# Finding a crystal with a set minimum direct gap among crystals of space group R-3m

The question is which of 11 crystals of space group R-3m has a minimum direct gap of 1.90 eV, within 0.20 eV. The minimum direct gap is calculated with r2SCAN+rVV10 in VASP, one candidate at a time. Before these calculations, all structures were relaxed with r2SCAN. Known mean atomic masses of the candidates:

| candidate | mean atomic mass (u) |
|---|---|
| CsLuS2 | 93.0 |
| CaCN2 | 20.0 |
| Mg6Sb3As | 58.6 |
| Cs2O | 93.9 |
| BP | 20.9 |
| Sn2SeO3 | 60.7 |
| MgSiN2 | 20.1 |
| Sc4GaN5 | 32.0 |
| In6Te | 116.6 |
| KInS2 | 54.5 |
| SrZrN2 | 51.7 |

The choice of candidates relies on earlier results for crystals of space group R-3m. There, the minimum direct gap mostly falls as the mean atomic mass rises. Those with a higher mean atomic mass mostly have a smaller minimum direct gap. In6Te is calculated first. It gives 0.50 eV. Since the value is too low, Cs2O follows. Its mean atomic mass of 93.9 u is lower. The calculation gives 1.77 eV. The tolerance is met. This crystal is the result of the search.